Find the pressure for which the lattice parameter a of La2ScAlO6 (P4/mmm) is 3.8890 Å, to within 0.0020 Å. The lattice parameter a comes from PBEsol calculations in VASP. The available settings are 0, 1.5, 3 and 6 GPa. There are no runs at any other setting.

Starting point: 0 GPa, which gives 3.9284 Å. The value so far is too high. Since pressure usually shortens the lattice parameters, the next setting to try is 3 GPa, on the side that this points to. It gives 3.9078 Å. A linear estimate from the last two runs gives about 5.7 GPa. The closest available setting is 6 GPa, and it gives 3.8885 Å. That is close enough to 3.8890 Å, within the tolerance, so the search ends after three runs.